A search over share of Ga replaced by Zn for the wanted distance to the site's neighbours of Ga2InP3 (Cm)

The goal is a distance to the site's neighbours of 2.3820 Å for Ga2InP3 (Cm), within 0.0007 Å. We look for the share of Ga replaced by Zn that gives it. The runs use PET-MAD-S 1.6 in UPET 0.3.1. Nothing between the listed points is computed. The available settings are 0, 8.33, 12.5 and 25 %.

The search begins at 25 %, which gives 2.3677 Å.
At the extreme setting used first, the computed value is too low. The remaining settings lie on a single side, and 12.5 % is taken next. It gives 2.3680 Å.
Right direction, too small a step. We push on to 0 %. The result is 2.3816 Å.
That result falls inside the tolerance. The search ends here, with three runs in total.

Below is the full list of runs. Each row is one run, in the order it was made.

| share replaced (%) | mean distance to neighbours (Å) |
|---|---|
| 25 | 2.3677 |
| 12.5 | 2.3680 |
| 0 | 2.3816 |